Matching a chosen effective electron mass within crystals that contain oxygen

Which of these 11 crystals that contain oxygen comes to an effective electron mass of 0.91 mₑ within 0.02 mₑ? Candidates are taken one at a time, with PBEsol calculations in FLEUR MaX-R8.1. The crystal structures had been relaxed beforehand with r2SCAN. Earlier calculations give the following values of band gap for the candidates.

| candidate | band gap (eV) |
|---|---|
| HfTiPb2O6 (Fm-3m) | 2.39 |
| BaTiSO2 (P4/mmm) | 0.56 |
| Zn2AlInO5 (P6_3/mmc) | 1.60 |
| SrHfO3 (cubic perovskite) | 3.72 |
| Ca2MgO3 (P-3m1) | 3.93 |
| Y2O3 (P-3m1) | 4.10 |
| LaTaSn2O6 (Fm-3m) | 1.19 |
| Ta2ZnO6 (P4_2/mnm) | 2.84 |
| BaSr2O3 (Cmcm) | 2.69 |
| ScTaSn2O6 (Fm-3m) | 1.78 |
| ZrAl2PbO6 (P4/mmm) | 1.76 |

Previous results suggest that, for crystals that contain oxygen, the effective electron mass is mostly larger where the band gap is larger. Candidates are picked with this in mind.

Starting with ZrAl2PbO6: 0.68 mₑ. Since that is too low, Ta2ZnO6 is run next for its larger band gap (2.84 eV). It gives 0.90 mₑ. Ta2ZnO6 meets the target with 0.90 mₑ, after two runs in all.